Sought is the biaxial strain in the (0001) plane that brings the in-plane stress of Co5Cu3 (P-6m2) to -8.9 GPa, to within 0.8 GPa, as calculated with EAM in LAMMPS. At settings other than -2.4, -1.2, +1.2 and +2.4 %, no runs are possible.

Run one is made at -1.2 % and gives -4.2 GPa.
Next step: -2.4 %, chosen because the value is too high and more stretching needs more tensile stress. This run gives -9.2 GPa.
That result is close enough to the target of -8.9 GPa, and the search stops after two runs.
For exactly -8.9 GPa, interpolation between the runs suggests about -2.33 %.